Which biaxial strain in the (0001) plane brings the band gap of Sn3Se2S4 (P3m1) to 0.296 eV, within 0.020 eV? Calculations with LDA, done in VASP 6.6.1, settle this. Before these calculations, the structures had been relaxed with PBE+D3(BJ). Calculations can be done at 0, +1.2, +2.4 and +3.6 % and at no other setting.

Run 1 is at 0 %. It gives 0.672 eV. Run 1 was at an end of the available range. The value was too high. The search continues on the one remaining side. Setting +1.2 % gives 0.638 eV.

Right direction, too short a step. Next run further on, at +3.6 %: 0.282 eV. This is close enough. The search stops. Interpolating between runs, the setting for exactly 0.296 eV is about +3.51 %.